For CaC2 (I4/mmm), we look for the pressure at which the volume per atom comes to 14.7 Å³ within 0.1 Å³. All runs use PBEsol and are done in CP2K. Runs can be done at 0, 2, 4, 6 and 8 GPa, but not at any setting in between or beyond.

At 0 GPa, the first result is 15.6 Å³.
The value we have is too high, and we know that pressure lowers the volume per atom. That points us to 2 GPa. This run gives 15.1 Å³.
Drawing a straight line through the last two points puts the target near 3.6 GPa, so we run at 4 GPa, the closest setting available, and get 14.7 Å³.
That is close enough to the target of 14.7 Å³, so the search ends after three runs.